The aim was a density of 7.40 g/cm³ for NbC (rock salt), within 0.02 g/cm³, by adjusting the biaxial strain in the (001) plane. All runs were MACE-MPA-0 calculations in MACE 0.3.16. The calculations can only be run at 0, +1, +2 and +3 %.

To begin with I did a run at 0 % and got 7.64 g/cm³. So far the value had come out too high. As stretching a crystal usually lowers its density, the sensible next step was +1 %, and that run gave 7.52 g/cm³.

A straight line through the last two runs reaches the target at about +2.0 %. The nearest available setting is +2 %, which gave 7.41 g/cm³. That falls within the tolerance, so no further runs were needed.